We look for a crystal among 11 point defects in crystals that contain zinc with a substitution energy of 1.0 eV. A deviation of up to 0.1 eV is accepted. Each candidate is calculated separately with the unnamed plane-wave code at the r2SCAN+rVV10 level. We already have changes in volume per atom for all candidates from earlier calculations. They are listed below.

| candidate | crystal structure | defect | change in volume (%) |
|---|---|---|---|
| ZnS | wurtzite | Zr-doped, cell of 36 atoms | 1.988 |
| ZnCu2SiTe4 | I-42m | Fe-doped, cell of 32 atoms | -0.070 |
| ZnGaNO | Pca2_1 | P-doped, cell of 32 atoms | 3.865 |
| ZnAg2GeTe4 | I-4 | V-doped, cell of 32 atoms | -0.326 |
| Mg3Zn2CdO6 | P31m | Ga-doped, cell of 36 atoms | 0.515 |
| ZnGa2O4 | spinel | Ge-doped, cell of 28 atoms | 2.992 |
| ZnGeN2 | P3m1 | Sb-doped, cell of 36 atoms | 2.610 |
| ZnHgS2 | P3m1 | P-doped, cell of 36 atoms | -0.086 |
| ZnAl2O4 | spinel | As-doped, cell of 28 atoms | 3.565 |
| ZnTe | wurtzite | Bi-doped, cell of 36 atoms | 2.723 |
| Ba3Zn2Au2P4 | P-3m1 | Hg-doped, cell of 44 atoms | 0.674 |

The choice is guided by earlier results for point defects in crystals that contain zinc. They show that a larger change in volume per atom mostly comes with a higher substitution energy.

The search begins with P-doped ZnGaNO, which gives 1.8 eV.

The result is above the target. The next candidate should have a smaller change in volume per atom. We take Ge-doped ZnGa2O4, whose change in volume per atom is 2.992 %, and get 3.1 eV.

Ge-doped ZnGa2O4 went the wrong way. The change in volume per atom alone does not decide the outcome. Since the value is too high, we look for a smaller change in volume per atom. Hg-doped Ba3Zn2Au2P4 has 0.674 %. It gives 0.6 eV.

The value falls short. Zr-doped ZnS has a larger change in volume per atom, namely 1.988 %. We calculate it and get 1.0 eV.

The result is close enough to the target. So this crystal is the one we wanted.